This entry records the search for the biaxial strain in the (100) plane at which the volume per atom of Sr2RuSnO6 (I4/m) reaches 13.31 Å³, within 0.01 Å³. Each run is a MACE-MPA-0 calculation performed in MACE. Calculations are available only at the following settings: -1, -0.5, 0, +0.5 and +1 %.

The initial setting is −0.5 %, and the corresponding result is 13.17 Å³.
So far the result is too low. It is known that stretching a crystal usually gives it more volume. The search therefore moves to +0.5 %, which yields 13.31 Å³.
This value meets the target of 13.31 Å³ within the tolerance, which concludes the search.